## Finding a crystal with a wanted minimum direct gap among crystals that contain calcium

Using LDA in VASP 6.6.1, we will calculate the minimum direct gap of 13 crystals that contain calcium one by one until we find one at 2.7 eV, allowing a deviation of 0.1 eV. Before these calculations, the crystal structures had been relaxed with PBE+D3(BJ). We already know the mean atomic mass of all candidates. It is listed below.

| candidate | structure | mean atomic mass (u) |
|---|---|---|
| Ca2CdSnCl8 | P4mm | 50 |
| CaCdBr4 | C2/m | 79 |
| CaPb3I8 | P-3m1 | 140 |
| CaSnF4 | P4/nmm | 39 |
| CaGeF4 | P4/nmm | 31 |
| CaCdI4 | C2/m | 110 |
| Ca2SnPbF8 | P4mm | 47 |
| Ca2CdSnF8 | P4mm | 39 |
| CaCdCl4 | C2/m | 49 |
| CaAsTe3 | R-3 | 100 |
| SrCa2SnF8 | P4mm | 37 |
| CaPbF4 | P4/nmm | 54 |
| CaBiS2F | P4/nmm | 66 |

Among crystals that contain calcium, those with a higher mean atomic mass have mostly shown a smaller minimum direct gap in earlier results. That rule guides the choice here.

The first candidate is CaCdI4, and its minimum direct gap comes out as 2.2 eV. Because the result is too low, we choose CaAsTe3, whose mean atomic mass of 100 u is lower. Its result is 0.8 eV. Contrary to expectation, CaAsTe3 moved the result away from the target. The mean atomic mass alone does not decide the outcome, and the search goes on. Because the result is too low, we choose CaSnF4, whose mean atomic mass of 39 u is lower. Its result is 3.5 eV. A straight line through the last two results puts the target at a mean atomic mass of about 57 u. Among the crystals left, CaPbF4 comes nearest (54 u), and it gives 4.1 eV. This time the rule of thumb did not hold: CaPbF4 took us further from the target. Clearly the mean atomic mass is not the only factor, so we go on. Because the result is too high, we choose CaCdBr4, whose mean atomic mass of 79 u is higher. Its result is 2.8 eV. Here we have found the crystal we wanted, after five runs.